Locating the pressure at which CsLiPb2Cl6 (P4/mmm) reaches a target band gap

Target: a band gap of 1.964 eV for CsLiPb2Cl6 (P4/mmm), within 0.020 eV. Variable: pressure. Method: PBE in VASP 6.6.1. The available settings are limited to 0, 1.5, 3, 4.5 and 6 GPa.

First run, at 3 GPa: 2.133 eV. The result exceeds the target, but one point does not fix the direction. Second run at 0 GPa: 2.262 eV. From a straight line through the two latest results, the target is expected near 6.9 GPa. At 6 GPa, the nearest setting available, the result is 1.842 eV. A straight line through the last two runs reaches the target at about 4.3 GPa. The nearest available setting, 4.5 GPa, gives 1.977 eV. The result lies within tolerance. Total: four runs.